Calculations with PET-OMat-S in UPET 0.3.1 were run for MnFeNi6 (P4/mmm) to find the biaxial strain in the (110) plane giving a strain normal to the plane of 1.5 %, within 0.1 %. Runs were limited to -2.4, -1.2, +1.2 and +2.4 %, and the answer was sought among these settings only.

The search began with a run at +2.4 % and a result of -1.3 %. The result was too low, and it is known that a crystal that is stretched in a plane usually gets thinner across it. The search therefore moved to -1.2 %, which gave 0.7 %. The last two runs, joined by a straight line, pointed to about -2.6 %. The next run was therefore made at -2.4 %, the nearest available setting, and gave 1.5 %. That result was close enough to 1.5 %, so the search stopped after three runs.